This entry tracks a search for the pressure that brings the lattice parameter c of AlInAs2 (R3m) to 19.9891 Å, within 0.0300 Å, using PBEsol calculations in GPAW. Calculations are available only at the following settings: 0, 2, 4 and 8 GPa.

A first calculation at 0 GPa yields 20.3673 Å. The value so far is too high. Since pressure usually shortens the lattice parameters, the next setting to try is 4 GPa, which gives 19.9997 Å. The search is finished: the result lies within the tolerance, reached in two runs.